Target: a volume per atom of 41.254 Å³ ± 0.020 Å³ for SnPbI6 (R3). Parameter varied: strain along [11-20] under uniaxial stress. Method: rev-vdW-DF2, VASP. Calculations can be carried out at the following settings only: -2.4, -1.6, -0.8 and 0 %.

The first run is made at 0 % and gives 41.375 Å³. The current result is too high. It is known that stretching a crystal usually gives it more volume, so the search moves to -1.6 %, where the value is 41.120 Å³. Estimate (straight line through the last two runs): about -0.76 %. Next run at -0.8 %, nearest available. Result: 41.245 Å³. The result agrees with the target of 41.254 Å³ to within the tolerance, so the search is complete after three runs.